We want the volume per atom of Cu5Ag3 (P2/m) at 14.19 Å³, within 0.01 Å³. Calculations with PET-OMat-S in UPET tell us which biaxial strain in the (001) plane achieves this. We treat the settings as a discrete list: -1.5, 0, +1.5 and +3 %. A run at any value outside this list is not possible.

We start with +1.5 % and obtain 14.26 Å³. So far the result is too high. We know that stretching a crystal usually gives it more volume. This points us to −1.5 %, and the run there gives 14.09 Å³. If we draw a straight line through the last two results, it hits the target near +0.3 %. At 0 %, the nearest setting, we obtain 14.19 Å³. This result meets the target within the tolerance, and the search ends.